The task: among 9 crystals of space group I-42m, find one with a Debye temperature of 495 K, give or take 5 K. Each candidate is calculated separately with r2SCAN, using GPAW.

Earlier calculations give the mean nearest-neighbour distance for each candidate, as listed here.

| candidate | mean nearest-neighbour distance (Å) |
|---|---|
| Ga2CdGeAs4 | 2.4692 |
| InCd2AgSe4 | 2.6221 |
| AlCd2CuTe4 | 2.6673 |
| Ga2CdSnAs4 | 2.5184 |
| Be2GaCuS4 | 2.1758 |
| AlCd2AuTe4 | 2.7012 |
| NaMg2AlSe4 | 2.4942 |
| AlCd2AgTe4 | 2.7040 |
| Cu2HgBr4 | 2.4888 |

Earlier results for crystals of space group I-42m show that those with a larger mean nearest-neighbour distance mostly have a lower Debye temperature. We use this to guide the choice.

Starting with InCd2AgSe4, we get 176 K. Since the result is too low, Be2GaCuS4 comes next. Its mean nearest-neighbour distance of 2.1758 Å is smaller. The calculation gives 495 K. This crystal meets the target, and we have found it after two runs.